The task is to find the strain along [010] under uniaxial stress for which the mean nearest-neighbour distance of Al2Ga4As3P3 (P1) equals 2.4041 Å, allowing 0.0006 Å. Runs are done with GFN1-xTB in tblite. Only -3, -2, -1 and 0 % can be run, and nothing else is available.

Starting at 0 % gives 2.4078 Å. The result is too high, and stretching a crystal usually moves its atoms apart. Moved to −1 % accordingly, which gives 2.4043 Å. That meets the target of 2.4041 Å within tolerance. No further runs needed.